**Search over biaxial strain in the (110) plane for a target minimum direct gap of CsCl (CsCl type)**

The aim was to find the biaxial strain in the (110) plane at which the minimum direct gap of CsCl (CsCl type) reached 7.502 eV, within 0.005 eV. This was determined by calculations with G0W0@PBE in ABINIT. The crystal structures had been relaxed beforehand with PBE. No settings other than -0.75, 0, +0.75 and +1.5 % could be used for the runs.

The search began at 0 %, where the result was 7.482 eV. The value was below the target. To establish the direction of change, a second run was made at +1.5 %, and it gave 7.392 eV.

The direction of the last step was wrong. A run on the other side, at −0.75 %, gave 7.499 eV. The value was within the tolerance, so the search concluded after three runs.